# Finding the biaxial strain in the (11-20) plane at which GaAlN2 (R-3m) reaches a target band gap

Which biaxial strain in the (11-20) plane gives GaAlN2 (R-3m) a band gap of 1.86 eV? We accept results within 0.02 eV. The calculations use VASP 6.6.1 with PBEsol. The choice is limited to -1, 0, +1 and +2 %. A run at a setting in between is not possible.

Our first calculation is at 0 %. It yields 2.30 eV. Too high. With only one point, the direction is unclear. A run at -1 % gives 2.31 eV.

The result moved further from the target. A run on the other side, at +1 %, gives 2.08 eV. The step helped, but too little. A run further on, at +2 %, gives 1.87 eV. The value matches 1.86 eV within the tolerance, and no further run is needed.